We searched 12 crystals that contain lead for an elastic constant C13 of 122 GPa (tolerance 3 GPa), calculating one candidate after another with PBEsol in the unnamed plane-wave code. For each candidate, the mean nearest-neighbour distance from earlier calculations is as follows:

| candidate | mean nearest-neighbour distance (Å) |
|---|---|
| SnPb6S7 (R-3m) | 2.93 |
| SrSn2PbO6 (P4/mmm) | 2.20 |
| MgCdPb2P4 (I-4) | 2.56 |
| TiFePb2O6 (P4/mmm) | 2.06 |
| Ti4HgPbC2 (P-6m2) | 2.33 |
| GePbC2 (P3m1) | 2.07 |
| BaGe2PbO6 (P4/mmm) | 2.09 |
| La2TiPbO6 (R-3) | 2.10 |
| BaTa2Al2Pb3O12 (I4mm) | 2.09 |
| Pb4Te3Se (R3m) | 3.07 |
| RhPb (NiAs type) | 2.74 |
| CuPbAs (P4_2/mmc) | 2.48 |

Earlier results for crystals that contain lead suggest that the elastic constant C13 is mostly lower where the mean nearest-neighbour distance is larger, and the search uses this as a guide.

We began with GePbC2, which gives 53 GPa.

Since the value falls short, we chose TiFePb2O6, with a smaller mean nearest-neighbour distance of 2.06 Å, and obtained 122 GPa.

That identifies the crystal sought, and no further candidates are needed.